# The pressure at which Al2B3P2N3 (Cm) reaches a given lattice parameter a

At which pressure does the lattice parameter a of Al2B3P2N3 (Cm) reach 9.6076 Å, within 0.0200 Å? Calculations with PBE in the unnamed plane-wave code answer this. For this question the available settings are 0, 5, 10, 15 and 20 GPa, and the answer must be drawn from among them.

At 0 GPa, the starting point, the result is 9.7868 Å. It helps here to recall that pressure usually shortens the lattice parameters. The value obtained so far is too high, so the next run uses 5 GPa, on the side this indicates, and yields 9.6931 Å. By a linear estimate from the two latest runs the target lies at about 9.6 GPa, so the next run is made at 10 GPa, the nearest setting available. It gives 9.6070 Å. The result meets the target of 9.6076 Å within the tolerance, which ends the search after three runs.